Among 9 crystals that contain tellurium, we look for a density of 5.713 g/cm³ within 0.060 g/cm³, calculating one candidate after another with PET-OMat-S+D3(BJ) in UPET.

The known mean atomic mass of all candidates is listed in the following table.

| candidate | mean atomic mass (u) |
|---|---|
| Al2CuAgTe4 (I-42m) | 91.97 |
| Ga2In4TeSe5 (Cm) | 93.43 |
| ZnCd3Te2Se2 (Cm) | 101.97 |
| LiAlTe2 (I-42d) | 72.28 |
| In4Te3S3 (Cm) | 93.83 |
| MgCd4TeS4 (I-4m2) | 72.98 |
| Ga3InTeSe3 (P3m1) | 86.06 |
| Mo4Te3Se5 (Pm) | 96.79 |
| Al8Te2Se3S3 (Cm) | 50.26 |

Candidates are chosen using a trend seen in earlier results for crystals that contain tellurium. Those with a higher mean atomic mass mostly show a higher density.

1. The calculation for Ga3InTeSe3, the first candidate, yields a density of 5.293 g/cm³.
2. Since the value is below the target, we turn to Al2CuAgTe4, with a higher mean atomic mass of 91.97 u. It returns 5.383 g/cm³.
3. This is too low, so the next candidate has a higher mean atomic mass: In4Te3S3, with 93.83 u. It gives 5.734 g/cm³.

The result is close enough to 5.713 g/cm³, and this crystal completes the search.